MgZnTe2 (P3m1): setting the minimum direct gap by biaxial strain in the (0001) plane

Search log for MgZnTe2 (P3m1): which biaxial strain in the (0001) plane gives a minimum direct gap of 1.38 eV, with a tolerance of 0.01 eV? Each point is a PBE+D3(BJ) calculation in Quantum ESPRESSO. Of all possible settings, only -1.6, -0.8, 0, +0.8 and +1.6 % can be used in a run.

First run at -0.8 %: 1.42 eV. The value lies above the target. Since one run cannot tell which direction helps, a second is made at +0.8 %, with 1.33 eV. A straight line through the last two runs reaches the target near -0.09 %. The nearest available setting is 0 %, which gives 1.38 eV. That is within tolerance, so the search stops here.